For LaSbI2N2 (Pmm2), we look for the pressure that gives a density of 6.07 g/cm³ (within 0.05 g/cm³). Calculations with PBE+D3(BJ) in VASP 6.6.1 will tell us. Runs are possible at 0, 1, 2 and 4 GPa, and at no other setting.

Our starting point is 1 GPa. There the value is 5.82 g/cm³.
We are too low at the moment. Recall that pressure raises the density. This points us to 4 GPa, which gives 6.21 g/cm³.
Draw a straight line through the last two runs. It reaches the target at about 2.9 GPa. The nearest available setting is 2 GPa. It gives 5.97 g/cm³.
The search ends without a match. Settings 2 GPa and 4 GPa are neighbours, and the target of 6.07 g/cm³ falls between their results. Neither result is close enough. The nearer one is 2 GPa, at 5.97 g/cm³. Drawing a straight line between them, we would expect the target at about 2.8 GPa.